# Finding a target mean nearest-neighbour distance among crystals that contain germanium

Goal: a mean nearest-neighbour distance of 2.9087 Å, to within 0.0300 Å. The candidates are 11 crystals that contain germanium. rev-vdW-DF2 calculations in VASP 6.6.1 are run for one at a time.

Known beforehand is the mean atomic mass of each candidate:

```
candidate    structure  mean atomic mass (u)
Ga2GeSb2Te7      P-3m1                 112.4
ScGaGe2Te5         R3m                  99.8
Si7GeC6            R3m                  24.4
AlGe2BiS5         P3m1                  60.2
InGe2SbO5         P3m1                  51.3
Sc2GeSb2Te7      P-3m1                 108.3
Ge4TeSe4S3        P3m1                  69.2
TiAlGeN          P-6m2                  40.4
GePbC            P-3m1                  97.3
SiGe2           I4/mmm                  57.8
Ge2TeSe         P4/mmm                  88.0
```

A rule from earlier results applies to crystals that contain germanium. Those with a higher mean atomic mass mostly have a larger mean nearest-neighbour distance. So the mean atomic mass guides the choice.

Candidate one is Ge4TeSe4S3. Its calculated mean nearest-neighbour distance is 2.5567 Å.

That is too low. So a crystal with a higher mean atomic mass comes next: GePbC, whose mean atomic mass is 97.3 u. It gives 2.0955 Å.

The result for GePbC moved away from the target. The rule of thumb failed here. Mean atomic mass is not all that counts. The search goes on. With the result too low, the next pick was Ga2GeSb2Te7, whose mean atomic mass was higher at 112.4 u. It gave 2.9255 Å.

That is close enough to 2.9087 Å. The search ends after three runs.